At what share of Ge replaced by Si does the mean nearest-neighbour distance of Ge (diamond) come to 2.367 Å, within 0.003 Å? Calculations with Tersoff in LAMMPS 22 Jul 2025 answer this. The available settings are limited to 0, 12.5, 62.5, 75 and 100 %.

The first run, at 100 %, gives 2.352 Å.

The first run already used a setting at one end of the range, and its result came out too low. That leaves only the settings on one side, so the next run uses 75 %, which gives 2.367 Å.

The result falls within the tolerance, so the search is finished after two runs.